HgCdSe2 (P-4m2): setting the volume per atom through the choice of biaxial strain in the (001) plane

To find the biaxial strain in the (001) plane at which HgCdSe2 (P-4m2) has a volume per atom of 30.34 Å³ (within 0.02 Å³), I ran a series of PBE calculations in ABINIT 10.8.3. Runs are possible at -1, -0.5, 0, +0.5 and +1 % and at no other settings.

At 0 %, the calculation gives 30.26 Å³. Because stretching a crystal usually gives it more volume, and the current value is too low, the appropriate next step is +1 %. The run there gives 30.41 Å³. A straight line through the last two runs reaches the target at about +0.53 %. The nearest available setting is +0.5 %, which gave 30.34 Å³. This lies within the tolerance, so the search ends here.

The table that follows lists each of the runs described above, in the order in which they were carried out.

```
strain (%),volume per atom (Å³)
0,30.26
1,30.41
0.5,30.34
```